The aim of this search is to find the pressure at which the density of ZrO2 (P4_2/nmc) reaches 6.09 g/cm³, within 0.04 g/cm³. Each setting is checked by a calculation with PBE in the unnamed code. Runs are possible only at the following settings: -2, -1, 0, 0.9, 2.1, 4.5, 9, 15, 22.5 and 30 GPa.

The first run, at 22.5 GPa, gives 6.56 g/cm³. It is known that pressure raises the density. With the value so far too high, the workflow continues on the side this indicates and calculates 2.1 GPa, which yields 5.98 g/cm³.

A linear estimate based on the last two runs gives about 5.97 GPa, and the run at the nearest available setting, 4.5 GPa, results in 6.07 g/cm³. The run at 4.5 GPa gives 6.07 g/cm³, which meets the target of 6.09 g/cm³. In total, three runs were needed.